Among 11 crystals that contain bismuth, which one reaches a mean nearest-neighbour distance of 3.037 Å within 0.040 Å? AM05 calculations in SIESTA 5.4.2 test one candidate at a time.

The mean atomic mass of each candidate is already known:

```
candidate,structure,mean atomic mass (u)
InAgBi2,Immm,160.2
Li2NbBiO6,R3,41.2
NbPb2BiO6,Amm2,81.2
InAg9BiSb,P3m1,118.0
TlBiSeS,C2/m,131.1
La2AlBiO6,R-3,61.0
ScAu2BiO4,P-3m1,89.0
BaMg2Bi2,P-3m1,120.8
BiSb,R3m,165.4
Li2VBiO6,R3,37.0
KMgBi,P4/nmm,90.8
```

For crystals that contain bismuth, earlier results link a higher mean atomic mass to a larger mean nearest-neighbour distance in most cases. The choice of the next candidate follows this trend.

First comes NbPb2BiO6. Its mean nearest-neighbour distance is 2.079 Å. Too low, so the search moves to a higher mean atomic mass. The choice is InAgBi2, with 160.2 u, which gives 2.973 Å. Since the value lies below the target, BiSb is chosen next for its higher mean atomic mass of 165.4 u. It yields 3.021 Å. The result lies within the tolerance, so this crystal is the one sought. The search took three runs.